Crystals that contain phosphorus: finding a crystal by its band gap

Among 11 crystals that contain phosphorus, find one with a band gap of 1.844 eV to within 0.070 eV. Each candidate needs its own PBE calculation in VASP. Earlier calculations give the mean nearest-neighbour distance of each candidate. They are listed below.

| candidate | structure | mean nearest-neighbour distance (Å) |
|---|---|---|
| Al12SbAs9P2 | Pm | 2.4537 |
| AlB3P2N2 | Imm2 | 1.7105 |
| GaSb2As2P | I-4m2 | 2.6226 |
| AlAsPN | R3m | 2.0945 |
| In3AsP2 | P3m1 | 2.5954 |
| AlB5P5N | P31m | 1.8396 |
| LaCoPO | P4/nmm | 2.2976 |
| Ta2NbMoP4 | Pm | 2.4809 |
| VMo3P4 | Pmm2 | 2.4291 |
| Al3AsP2O12 | C2 | 1.6200 |
| Si5GeP8 | Cc | 2.2602 |

Earlier results for crystals that contain phosphorus show a pattern. Those with a larger mean nearest-neighbour distance mostly have a smaller band gap. This guides our choice. First up is AlAsPN, with a result of 0.185 eV. This is below the target. Next comes Al3AsP2O12, whose mean nearest-neighbour distance is smaller: 1.6200 Å. It gives 4.416 eV. Drawing a straight line through the last two results suggests a mean nearest-neighbour distance of about 1.9084 Å. Next is AlB5P5N, which comes nearest with 1.8396 Å. It returns 0.484 eV. A straight line through the last two results puts the target at a mean nearest-neighbour distance of about 1.7636 Å. Of the candidates left, AlB3P2N2 comes nearest, at 1.7105 Å, and it gave 1.027 eV. No match, then. The mean nearest-neighbour distance of the wanted crystal ought to lie between 1.6200 Å and 1.7105 Å. That follows from the results and from the rule that guided the search. Yet none of the remaining candidates has a mean nearest-neighbour distance in that range. The best result was for AlB3P2N2: 1.027 eV.